Finding the biaxial strain in the (001) plane at which BaZrO3 (cubic perovskite) reaches a target volume per atom

The task is to tune the biaxial strain in the (001) plane for BaZrO3 (cubic perovskite) until its volume per atom is 14.8 Å³, give or take 0.1 Å³. Each run is an RPBE calculation in Quantum ESPRESSO. The available settings are -3, -1.5, 0, +1.5 and +3 %. No other values can be run.

At 0 %, the first run gives 15.5 Å³.

So far the value is too high. Physics helps here: stretching a crystal usually gives it more volume. The next run therefore uses -1.5 % and gives 15.1 Å³.

A straight line through the last two runs reaches the target at about -2.6 %. The nearest available setting is -3 %. It gives 14.8 Å³.

Close enough. The search stops after three runs.